Unnamed-code calculations with PBEsol guide the search. The target is a density of 5.31 g/cm³ for Ge3N4 (P6_3/m), within 0.02 g/cm³. We vary the biaxial strain in the (0001) plane. The runs exist for -3.6, -2.4, -1.2 and 0 %, and for no other settings.

At -1.2 % the calculation gives 5.34 g/cm³.

Our current result is too high. Because stretching a crystal usually lowers its density, we choose 0 % next. That run gives 5.25 g/cm³.

The target of 5.31 g/cm³ sits between the results of -1.2 % and 0 %, two adjacent settings. Neither is close enough. So the search stops here. The nearer one is -1.2 %, which gives 5.34 g/cm³. A straight line between them meets the target at about -0.8 %.